Which of these 9 films with (100) faces that contain nitrogen has an ionisation energy of 4.96 eV, within 0.04 eV? I calculated the ionisation energy one candidate at a time with PBE in VASP. Here is the band gap for each candidate, taken from earlier calculations.

```
candidate	crystal structure	film	band gap (eV)
YSc2InN4(100)	I-4m2	4.7 Å	0.87
Al2GaAsN2(100)	P2_1	15.5 Å	1.60
YSc2Al2N5(100)	C2/m	18.4 Å	0.57
Ga3As2N(100)	Imm2	7.6 Å	1.16
In5AsN4(100)	Imm2	5.5 Å	0.44
Cs2SeC2SN2(100)	–	8 Å, Se at the surface	3.78
Al2BN3(100)	Cmc2_1	4.5 Å	1.73
ZnSiN2(100)	Pna2_1	7.9 Å	1.99
AlGa2As2N(100)	I-4m2	3.8 Å	0.41
```

Guide for the choice: in earlier results for films with (100) faces that contain nitrogen, those with a larger band gap mostly also have a higher ionisation energy.

1. The first run is for Ga3As2N(100): 5.19 eV.
2. That's too high, so next is a crystal with a smaller band gap: YSc2Al2N5(100), at 0.57 eV. It gives 5.22 eV.
3. With YSc2Al2N5(100), the result moved off target despite its band gap. The search goes on. To bring the value down, a candidate with a smaller band gap is needed. AlGa2As2N(100), whose band gap is 0.41 eV, gives 4.86 eV.
4. Too low. Going to a larger band gap, I picked In5AsN4(100) (0.44 eV), which gives 4.93 eV.

So this crystal is the one, and no further candidates need checking.